ZrHfSnSe6 (single layer): the biaxial strain in its plane for a given mean nearest-neighbour distance

The task is to find the biaxial strain in its plane at which ZrHfSnSe6 (single layer) has a mean nearest-neighbour distance of 2.7313 Å, within 0.0010 Å. The calculations use MACE-MPA-0 in MACE 0.3.16. The available settings are limited to 0, +1.5, +3 and +4.5 %.

The search begins at 0 %, which gives 2.7063 Å. So far the value is too low. It is known that stretching a crystal usually moves its atoms apart. This points to +3 % as the next setting. The result is 2.7247 Å. A straight line through the last two runs reaches the target near +4.1 %. The nearest available setting is +4.5 %, which gives 2.7311 Å. This lies within the tolerance. The search ends after three runs.